Sequential PET-MAD-S 1.6+D3(BJ) calculations in UPET are used to identify, among 12 point defects in crystals that contain selenium, a crystal with a change in volume per atom of 0.323 % within 0.070 %. The distance to the site's neighbours of the candidates, known from previous calculations, is listed below.

\begin{tabular}{lrrr}
\hline
candidate & crystal structure & defect & mean distance to neighbours (Å) \\
\hline
MoSe2 & R3m & As-doped, cell of 36 atoms & 2.5445 \\
Mo4Se7S & P3m1 & Te-doped, cell of 36 atoms & 2.7023 \\
GaIn3Se4 & Pm & 8.33\% Sn & 2.6413 \\
Zr2TiSe3S3 & P3m1 & Sc-doped, cell of 36 atoms & 2.6090 \\
W2SeS3 & P3m1 & P-doped, cell of 24 atoms & 2.4280 \\
GaInSe2 & R3m & P-doped, cell of 28 atoms & 2.4901 \\
HfSeS & P2\_1/m & Cl-doped, cell of 24 atoms & 2.6920 \\
Ga2TeSe & R3m & Bi-doped, −1\% biaxial strain in the (0001) plane, cell of 28 atoms & 2.6525 \\
HfSn3SeS7 & Pm & Al-doped, cell of 24 atoms & 2.4691 \\
MoTeSe & P-6m2 & P-doped, cell of 24 atoms & 2.3957 \\
GeSn4Se5S5 & P3m1 & 6.67\% Cl & 2.7620 \\
AlAsSe2S2 & P-4 & Ge-doped, cell of 24 atoms & 2.2920 \\
\hline
\end{tabular}

Previous results for point defects in crystals that contain selenium establish a tendency for the change in volume per atom to be larger where the distance to the site's neighbours is larger. The search makes use of this. The search starts with Al-doped HfSn3SeS7: −2.389 %. The value falls short of the target. GeSn4Se5S5 with 6.67% Cl, whose distance to the site's neighbours is larger at 2.7620 Å, is calculated next. It gives 0.353 %. The crystal therefore matches the target of 0.323 % within tolerance, after two runs.